For LaNi2 (cubic Laves), the biaxial strain in the (110) plane is sought at which the density comes to 8.411 g/cm³ within 0.008 g/cm³. The runs use PBE in VASP 6.6.1. Calculations are available only at the following settings: -1, -0.5, 0, +0.5 and +1 %.

At 0 %, the first run yields 8.491 g/cm³. The result is too high, and because stretching a crystal usually lowers its density, the next setting is +1 %. It yields 8.413 g/cm³. This is within the tolerance, which ends the search after two runs.